**Search among crystals that contain hafnium for a wanted formation energy**

Among 11 crystals that contain hafnium, we looked for a crystal with a formation energy of -1.504 eV/atom, within 0.070 eV/atom. Each candidate was calculated separately with PBEsol in Quantum ESPRESSO 7.5. Earlier calculations had given the mean nearest-neighbour distance for every candidate. The values were as follows.

| candidate | structure | mean nearest-neighbour distance (Å) |
|---|---|---|
| Hf2CN | R-3m | 2.274 |
| ZrHfPb2O6 | Fm-3m | 2.232 |
| HfTaN2 | P-3m1 | 2.236 |
| Sr2HfRuO6 | C2/m | 2.095 |
| Hf4C3N | R-3m | 2.270 |
| Sr2HfTaO6 | I4/m | 2.136 |
| HfTa2NbC4 | R3m | 2.231 |
| SrHf2PbO6 | Fm-3m | 2.227 |
| SrHfTi2O6 | P4/mmm | 2.053 |
| Zr2HfTi2N5 | R-3m | 2.187 |
| ZrHfSi2O8 | C222 | 1.827 |

Among crystals that contain hafnium, earlier results indicated that the formation energy was mostly higher where the mean nearest-neighbour distance was larger. The search was guided by this.

The first candidate was SrHf2PbO6, whose formation energy came out at -3.025 eV/atom. Because the last result was too low, Hf2CN, with a larger mean nearest-neighbour distance of 2.274 Å, was calculated next and gave -1.547 eV/atom. This was the crystal we had been looking for, and the search ended there.